The question is which of 11 crystals that contain zinc has a minimum direct gap of 2.4 eV, within 0.1 eV. Candidates were calculated one after another with PBEsol using VASP.

For all candidates, the mean atomic mass is known in advance, as listed below.

| candidate | mean atomic mass (u) |
|---|---|
| MgZn4O5 (Cm) | 36.58 |
| MgZn4Cd3O8 (P3m1) | 46.94 |
| ScZnGaO4 (Imma) | 34.87 |
| BaZnFeH6 (F-43m) | 29.40 |
| ZnGaNO (Pmc2_1) | 41.28 |
| ZnSiO3 (R3m) | 28.29 |
| CaZn2O3 (C2) | 36.47 |
| Mg5Zn2O7 (Immm) | 26.02 |
| Zn3Hg2SeS4 (Imm2) | 80.45 |
| Zn3HgTe4 (P3m1) | 113.39 |
| Zn3Cd3Te5Se (Cm) | 104.20 |

Among crystals that contain zinc, a higher mean atomic mass has been found in earlier results to go mostly with a smaller minimum direct gap, and the choice of candidates was guided accordingly.

The first candidate is BaZnFeH6, whose minimum direct gap was calculated as 1.5 eV. This result is too low, so a candidate with a lower mean atomic mass was taken next: Mg5Zn2O7, with a mean atomic mass of 26.02 u. It gave 2.7 eV. As the value exceeded the target, ZnSiO3, whose mean atomic mass is higher at 28.29 u, was calculated next and gave 2.3 eV. The result matches the target of 2.4 eV, and the search among the crystals was ended.